The task is to find, among 11 crystals that contain cobalt, a crystal with a Sommerfeld coefficient of 17.5 mJ/(K²·mol of atoms), to within 0.8 mJ/(K²·mol of atoms), calculating one candidate at a time with PBEsol+DMFT in w2dynamics 1.1.5 on the bands of Quantum ESPRESSO 7.5. The starting point is a set of structures relaxed with PBEsol, a different method from the one behind these results. The calculations assume a paramagnet at 600 K.

The earlier calculations give us the quasiparticle mass enhancement of every candidate, as the table shows:

| candidate | structure | mass enhancement |
|---|---|---|
| MgCo2Si | Heusler | 1.4 |
| TaAlCoRu | P4mm | 1.3 |
| CoPdPtRu | Pmmm | 1.9 |
| VCo2 | Immm | 1.6 |
| Co3Ni5 | P2/m | 2.5 |
| CaCoNiSn2 | I-4m2 | 1.6 |
| CoAg | P4/mmm | 10.7 |
| CoW | R-3m | 1.5 |
| FeCo | Amm2 | 1.8 |
| CoNi2 | P-3m1 | 2.3 |
| Al3Co4Ge | Pmmm | 1.5 |

We lean on earlier results for crystals that contain cobalt here, which show that those with a larger quasiparticle mass enhancement mostly also have a larger Sommerfeld coefficient. Beginning with CoW, we get a Sommerfeld coefficient of 4.3 mJ/(K²·mol of atoms). The value is too low. The next choice is therefore Co3Ni5, which has a larger quasiparticle mass enhancement of 2.5, and its result is 20.5 mJ/(K²·mol of atoms). The linear estimate from the last two results is a quasiparticle mass enhancement of about 2.3. Of those left, CoNi2 is nearest, with 2.3, and it comes out at 17.7 mJ/(K²·mol of atoms). That settles it: this crystal is the one we were looking for.